Looking through crystals of space group P-3m1 for a given elastic constant C33

Among 16 crystals of space group P-3m1, we want the one that reaches an elastic constant C33 of 264.7 GPa, within 20.0 GPa. We compute the elastic constant C33 with PET-OMAD-S in UPET, one crystal after another.

The table below collects the volume per atom of each candidate, as earlier calculations give it.

| candidate | volume per atom (Å³) |
|---|---|
| Sr2CaSe3 | 28.2 |
| Tl2PdSi2 | 21.4 |
| HfMoC2 | 11.5 |
| ZrTaN2 | 11.4 |
| AgPt | 15.7 |
| CaMg2N2 | 13.0 |
| Nb2BiSbS4 | 20.8 |
| CaMg2SbAs | 25.3 |
| TaNb2C3 | 11.0 |
| Hf4Ti2CN5 | 10.8 |
| KLiCu2Te2 | 22.5 |
| Mg3Sb2 | 25.7 |
| CaZn2P2 | 18.5 |
| Cd6SeS5 | 20.2 |
| CaZn2As2 | 20.4 |
| WMoN2 | 9.9 |

We lean on a trend from earlier results. In crystals of space group P-3m1, the ones with a larger volume per atom mostly show a lower elastic constant C33, and that tells us where to look.

The first candidate is CaMg2SbAs, which gives 71.4 GPa.

That is too low, so we pick a crystal with a smaller volume per atom: Cd6SeS5, at 20.2 Å³, which gives 115.9 GPa.

Since we're below the target, we try AgPt, with its smaller volume per atom of 15.7 Å³. It gives 272.0 GPa.

This crystal fits 264.7 GPa, and the search ends here after three runs.